Dependence of the mean nearest-neighbour distance of MgSiO3 (R-3) on biaxial strain in the (0001) plane

For MgSiO3 (R-3), the biaxial strain in the (0001) plane is sought at which the mean nearest-neighbour distance equals 1.7963 Å within 0.0030 Å. All runs use r2SCAN in VASP. Of all possible settings, only -3, -1.5, 0, +1.5 and +3 % are covered by calculations.

A first calculation at 0 % returns 1.8098 Å. At this point the value is too high. From physics, stretching a crystal usually moves its atoms apart, so -3 % comes next, with a result of 1.7807 Å. On a straight line through the previous two results the target falls at about -1.4 %. Running at -1.5 %, the nearest setting, gives 1.7949 Å. The search is complete after three runs, since the result lies within the tolerance.